The question here is the biaxial strain in the (0001) plane at which Mo2TeSe2S (P3m1) attains an in-plane stress of -1.651 GPa, within 0.300 GPa, and it is answered by calculations with PBE+D3(BJ) in GPAW. Runs could be performed at -1.5, -0.75, +0.75 and +1.5 % and at no other settings.

A first calculation at -1.5 % gives -3.533 GPa.

The value so far was too low. Since more stretching needs more tensile stress, the next run moved to -0.75 %, which gave -1.751 GPa. The result falls within the tolerance, which concluded the search.